Shear strain between [100] and [001] needed to reach a target mean nearest-neighbour distance in BiSbTe2Se (Pm)

Using SevenNet-l3i5+D3(BJ) in SevenNet, we determine at which shear strain between [100] and [001] the mean nearest-neighbour distance of BiSbTe2Se (Pm) comes to 2.926 Å, within 0.001 Å. Calculations are available only at the following settings: 0, +2.25, +4.5 and +6.75 %.

The first run, at 0 %, gives 2.933 Å. The search began at one boundary of the settings, where the value proved too high. Moving to the only side left, it tries +4.5 % and finds 2.917 Å.

The last two results, joined by a straight line, reach the target at about +2.0 %. Taking the nearest available setting, +2.25 %, gives 2.926 Å. Since this lies within the tolerance, the search is finished.